**Reaching a chosen mean nearest-neighbour distance in Ru3Mo2 (P3m1) by adjusting strain along [0001] under uniaxial stress**

The question here concerns Ru3Mo2 (P3m1): what strain along [0001] under uniaxial stress brings its mean nearest-neighbour distance to 2.686 Å, give or take 0.001 Å? Calculations with PBEsol, carried out in VASP, provide the answer. For this question we are restricted to runs at -0.75, 0, +0.75 and +1.5 %.

The search opens with a run at 0 %, and the result is 2.669 Å.

The result up to this point is too low. It is known that stretching a crystal usually moves its atoms apart, so the setting has to be shifted accordingly, and with +0.75 % the calculation gives 2.679 Å.

A straight line through the last two runs reaches the target at about +1.28 %. The nearest available setting is +1.5 %, and there the result is 2.686 Å.

With this result inside the tolerance, the search stops, having taken three runs in total.

The following table brings together all of these runs and keeps them in the order in which they were made.

```
strain (%)  mean nearest-neighbour distance (Å)
0                                         2.669
0.75                                      2.679
1.5                                       2.686
```